**Searching crystals that contain nickel for a target volume per atom**

Which of 10 crystals that contain nickel has a volume per atom of 10.8 Å³, within 0.4 Å³? The volume per atom is calculated with PBE in VASP, one candidate at a time. The mean atomic mass of each candidate is already known and is listed below.

```
candidate          mean atomic mass (u)
MnNiO2 (P3m1)                     36.41
Ni2Hg3Ge (Fd-3m)                 131.96
CoNi2Ru (F-43m)                   69.35
Ni5Te8 (C2/m)                    101.10
NiPdGe (P-62m)                    79.25
Zr2Co3Ni (R-3m)                   69.66
Tb4MgNi (F-43m)                  119.79
FeCo2Ni (P4/mmm)                  58.10
Al8NiCuIr2 (C222)                 60.21
GaFe2NiN (P4/mmm)                 50.82
```

For crystals that contain nickel, earlier results indicate that the mean atomic mass and the volume per atom tend to rise together: a higher mean atomic mass mostly means a larger volume per atom. The choice of candidates follows this.

Starting with Al8NiCuIr2, the calculation gives 15.3 Å³. The result is too high. Turning to a lower mean atomic mass, the next candidate is MnNiO2 (36.41 u), which gives 10.0 Å³. The last two results, joined by a straight line, point to a mean atomic mass of about 40.00 u. Running GaFe2NiN (50.82 u), the nearest remaining, gives 11.0 Å³. With this, the search has found the crystal it was looking for after three runs.